## Tuning the longitudinal speed of sound of BP (zinc blende) through the share of B replaced by Ga

The task is to determine the share of B replaced by Ga that brings the longitudinal speed of sound of BP (zinc blende) to 5.73 km/s ± 0.10 km/s, by calculations with SevenNet-0 in SevenNet 0.13.0. The accessible settings are limited to 0, 25, 50, 75 and 100 %.

A first calculation at 100 % yields 5.19 km/s.

A value too low at the extreme setting leaves settings on one side only. Of these, 75 % comes next. Its result is 5.80 km/s. With the target at 5.73 km/s, the result falls within the tolerance. The search therefore stops.